### Setting the lattice parameter a of ZrSi2 (Cmcm) by share of Si replaced by Ge

Which share of Si replaced by Ge gives ZrSi2 (Cmcm) a lattice parameter a of 3.708 Å? A deviation of up to 0.002 Å is accepted. The lattice parameter a is calculated with PET-OMAD-S in UPET 0.3.1. The choice of setting is limited to 0, 5, 12.5 and 25 %.

We start at 5 % and get 3.679 Å. That is too low. One run does not show which way to go, so we try 25 %. This gives 3.707 Å. So 25 % is the answer. It gives 3.707 Å, within tolerance.